## Search over biaxial strain in the (10-10) plane for a given strain normal to the plane of KIn9CoNi (P-6m2)

Which biaxial strain in the (10-10) plane brings the strain normal to the plane of KIn9CoNi (P-6m2) to 2.032 %, within 0.200 %? Calculations with PBEsol, done in Quantum ESPRESSO 7.5, settle this. Calculations can be done at -2.4, -1.2, +1.2 and +2.4 % and at no other setting.

The search starts at +1.2 %. The result is -0.893 %. Result so far: too low. From physics, a crystal that is stretched in a plane usually gets thinner across it. The search therefore continues with -2.4 %, which gives 2.058 %. This lies within the tolerance. The search is complete after two runs. Interpolation between the runs puts exactly 2.032 % at about -2.37 %.